**On the dependence of the strain normal to the plane of WMoO6 (P4cc) on biaxial strain in the (001) plane**

The question taken up next concerns WMoO6 (P4cc): which biaxial strain in the (001) plane gives it a strain normal to the plane of -0.289 %, to within 0.050 %? It is settled by calculations with PBE in SIESTA. Calculations are available at -1, -0.5, +0.5 and +1 % and at no other settings.

A first calculation is made at -0.5 % and returns 0.324 %. With the current result too high, the next step follows from the fact that a crystal that is stretched in a plane usually gets thinner across it. That step is +1 %, and its value is -0.387 %.

The runs at -0.5 % and +1 % fall on either side of the target. Accordingly, the next run is placed at +0.5 %, and it yields -0.260 %. Since this falls within the tolerance, the search is complete. By interpolation between the runs, a value of exactly -0.289 % lies at about +0.614 %.